## Progress on adjusting biaxial strain in the (001) plane to bring the mean nearest-neighbour distance of AlIn2N3 (Cmc2_1) to a target value

Using SevenNet-0 in SevenNet 0.13.0, we search for the biaxial strain in the (001) plane that brings the mean nearest-neighbour distance of AlIn2N3 (Cmc2_1) to 2.0643 Å, accepting any result within 0.0020 Å. The calculations can be done at 0, +1, +2 and +3 % and at no other settings.

The search begins at +1 %, with a result of 2.0522 Å. Our current value was too low. Physics helps here: stretching a crystal usually moves its atoms apart. That fixes the side of the next setting, +3 %, and the run there gave 2.0680 Å. The target lies between the results at +1 % and +3 %, so the next run is at +2 %, between the two. It gives 2.0603 Å. No available setting meets the tolerance. The neighbours +2 % and +3 % bracket the target of 2.0643 Å, yet both miss it. Of the two, +3 % comes closest with 2.0680 Å, and interpolating linearly between them puts the target near +2.5 %.